Finding the biaxial strain in the (001) plane that gives Ni3PtGe4 (Pm) a chosen mean nearest-neighbour distance

I tried to determine the biaxial strain in the (001) plane at which Ni3PtGe4 (Pm) reaches a mean nearest-neighbour distance of 2.418 Å, allowing a deviation of 0.001 Å. All runs were done with PBE in GPAW. My calculations are limited to the settings 0, +1.5, +3 and +4.5 %.

At 0 %, where I began, the value came out as 2.393 Å. The value so far was too low. Since stretching a crystal usually moves its atoms apart, I moved to +3 %, which gave 2.410 Å. A linear estimate from the last two runs put the target at about +4.4 %. I could not use that value exactly, so I ran +4.5 % instead and obtained 2.418 Å. The result is within the tolerance, which ended the search after three runs.